For LiBr (NiAs type), I look for the biaxial strain in the (10-10) plane that brings the mean nearest-neighbour distance to 2.750 Å, with a tolerance of 0.003 Å. Each run is a PBE calculation in VASP 6.6.1. I can only run the calculation at the following settings: -3, -2, -1 and 0 %.

My first run is at -1 %. The result is 2.730 Å. My result is too low at this point. Since stretching a crystal usually moves its atoms apart, the next setting should be 0 %. It gives 2.752 Å. With this I have reached 2.750 Å within the tolerance, after two runs in all.